# Biaxial strain in the (010) plane and the density of Zr3HfO8 (Amm2)

Calculations with PBEsol in VASP 6.6.1 were used to find at which biaxial strain in the (010) plane the density of Zr3HfO8 (Amm2) came to 7.41 g/cm³, within 0.02 g/cm³. The calculations could be set up only at the following settings: -1.5, 0, +1.5 and +3 %.

The first calculation was done at 0 % and gave 7.29 g/cm³.
The last value was too low. The next setting, -1.5 %, was taken from the side indicated by the fact that stretching a crystal usually lowers its density, and the run gave 7.42 g/cm³.
This met the target within the tolerance. In all, two runs were made.
By interpolation between the runs, the value would be exactly 7.41 g/cm³ at about -1.38 %.